At which biaxial strain in the (001) plane does Ge8Se7S (Pm) have a band gap of 0.411 eV, within 0.040 eV? Calculations with r2SCAN+rVV10 in VASP provide the answer. The crystal structures used here had been relaxed beforehand with rev-vdW-DF2. The calculations can only be run at the following settings: -2.4, -1.2, 0, +1.2 and +2.4 %.

At 0 %, the starting point, the result is 0.909 eV. We are above the target, and with only one run the way forward is not clear. At -2.4 % the value is 0.414 eV. Since this lies within the tolerance, no further runs are needed. In total the search took two runs.